### Tuning the change in volume per atom of Ca3Au8 (Im-3m) by pressure

Calculations with MACE-MPA-0 in MACE are used to find the pressure at which the change in volume per atom of Ca3Au8 (Im-3m) comes to -7.8 %, to within 0.3 %. Calculations are available only at 1.5, 3, 4.5 and 6 GPa.

The search begins at 1.5 GPa, where the result is -3.4 %. A value that is too high at the very edge of the range leaves only one direction open. Accordingly, 3 GPa is tried next, with a result of -5.9 %. On a linear estimate from the last two points, the target would be met at about 4.1 GPa. A run at 4.5 GPa, the nearest setting available, gives -7.8 %. This satisfies the tolerance. The search therefore ends, having required three runs in total.